**Matching a target maximum zone-centre phonon frequency without LO shift within a set of crystals that contain tin**

Which of 12 crystals that contain tin has a maximum zone-centre phonon frequency without LO shift of 121.56 cm⁻¹ (tolerance 20.00 cm⁻¹)? Candidates are evaluated sequentially with PET-OMat-S in UPET. From earlier calculations, the candidates have the following mean nearest-neighbour distances:

```
candidate,mean nearest-neighbour distance (Å)
LiMgSn (half-Heusler),2.7726
MgCdCu4Sn2S8 (P-42m),2.3646
NiCuPd2Sn2 (Immm),2.6794
Si7Sn (P-43m),2.4110
Ni2CuSn (F-43m),2.5907
CsRbSnBr6 (F-43m),2.9409
SnO2 (C222_1),1.9531
InCuSn (half-Heusler),2.7776
HfNi2SnO6 (R3),2.0503
Ag2WSnO6 (R-3),2.0566
Al4Cu4PdSn (Cm),2.5004
Si2Ge7Sn3 (Cm),2.5216
```

For crystals that contain tin, a lower maximum zone-centre phonon frequency without LO shift is mostly found together with a larger mean nearest-neighbour distance, according to earlier results. Candidates are chosen accordingly.

Initial candidate: Al4Cu4PdSn, with 370.27 cm⁻¹. This is above the target, so the next candidate has a larger mean nearest-neighbour distance: InCuSn, with a mean nearest-neighbour distance of 2.7776 Å. It gives 133.06 cm⁻¹. With this result, the crystal matching the target of 121.56 cm⁻¹ is found.